## Crystals that contain zinc screened for a target band gap

Calculations with B3LYP in VASP 6.6.1 are used to search 8 crystals that contain zinc. The target is a band gap of 2.631 eV, with a tolerance of 0.200 eV. One candidate is calculated at a time. A prior relaxation with LDA provided the crystal structures.

For every candidate, the mean atomic mass is already known. The table lists it.

```
candidate,structure,mean atomic mass (u)
MgSc2ZnAl2O8,Imm2,25.83
ZnCd3Te2Se2,Cmm2,101.97
ZnGeN2,R3m,41.51
Zn2Cd2SeS3,Pmm2,66.34
ZnHgSe2,R3m,105.98
ZnHgS2,R3m,82.52
ScZnAlO4,Imma,28.76
ZnSiN2,R3m,30.37
```

Among crystals that contain zinc, a higher mean atomic mass mostly goes with a smaller band gap. We use this to guide the search.

The starting candidate is ZnGeN2. The value obtained is 0.991 eV. The result lies below the target. We therefore turn to a crystal with a lower mean atomic mass: ScZnAlO4, at 28.76 u. Its value is 5.777 eV. A linear estimate from the last two results points to a mean atomic mass near 37.14 u. The closest candidate left is ZnSiN2, with 30.37 u. Its value is 2.581 eV. The result matches the target of 2.631 eV. This crystal is the one sought.